Setting the electron affinity of CdTe (wurtzite) by adjusting the thickness of a film with (10-10) faces

Problem: find the thickness of a film with (10-10) faces for which the electron affinity of CdTe (wurtzite) is 3.443 eV, within 0.030 eV. Method: calculations with PBE0@PBE, carried out in GPAW 26.7.0. Before these calculations, the structures had been relaxed with PBE. We are restricted to runs at 4, 8.1, 12.1 and 16.1 Å.

Starting at 16.1 Å, we obtain 3.735 eV.

Next comes 8.1 Å, which gives 3.451 eV. It is chosen because the first run, made at the extreme setting, gave a value that was too high, so only settings on the opposite side are left to try.

That result is close enough to 3.443 eV, and the search stops after two runs.